This search went through 13 crystals that contain copper to find one with a formation energy of −0.4053 eV/atom, within 0.0900 eV/atom, with the formation energy obtained for each candidate in turn from PBE calculations in the unnamed code.

For each candidate, the mean nearest-neighbour distance was available from previous calculations. These values are listed here.

```json
[
  {"candidate": "MgCu2SnS4", "structure": "P-3m1", "mean nearest-neighbour distance (Å)": 2.248},
  {"candidate": "NiCu2Se3", "structure": "P-6m2", "mean nearest-neighbour distance (Å)": 2.364},
  {"candidate": "La2TiCuS6", "structure": "Fm-3m", "mean nearest-neighbour distance (Å)": 2.529},
  {"candidate": "Cd4Cu4AsP3", "structure": "P-43m", "mean nearest-neighbour distance (Å)": 2.604},
  {"candidate": "Be3CuO4", "structure": "Amm2", "mean nearest-neighbour distance (Å)": 1.668},
  {"candidate": "Ca2CuOsO6", "structure": "Fm-3m", "mean nearest-neighbour distance (Å)": 2.094},
  {"candidate": "CoCuSbP", "structure": "P3m1", "mean nearest-neighbour distance (Å)": 2.377},
  {"candidate": "CuAuPd2Sn2", "structure": "P-3m1", "mean nearest-neighbour distance (Å)": 2.745},
  {"candidate": "NiCuAgSn", "structure": "F-43m", "mean nearest-neighbour distance (Å)": 2.717},
  {"candidate": "CuScO2", "structure": "P-6m2", "mean nearest-neighbour distance (Å)": 2.120},
  {"candidate": "InCu", "structure": "R-3m", "mean nearest-neighbour distance (Å)": 2.796},
  {"candidate": "Li4CuAgAs2", "structure": "R3m", "mean nearest-neighbour distance (Å)": 2.616},
  {"candidate": "CuAg2Sn", "structure": "P-6m2", "mean nearest-neighbour distance (Å)": 2.793}
]
```

Earlier results for crystals that contain copper showed that those with a larger mean nearest-neighbour distance mostly had a higher formation energy, and this guided the choice of candidates.

First, Cd4Cu4AsP3 was calculated, giving a formation energy of 0.0797 eV/atom. The result was above the target, and we moved to a smaller mean nearest-neighbour distance with CoCuSbP (2.377 Å), which gave −0.0821 eV/atom. Because the last result was too high, MgCu2SnS4, with a smaller mean nearest-neighbour distance of 2.248 Å, was calculated next and gave −0.3868 eV/atom. This crystal met the requirement, and no further candidates were checked.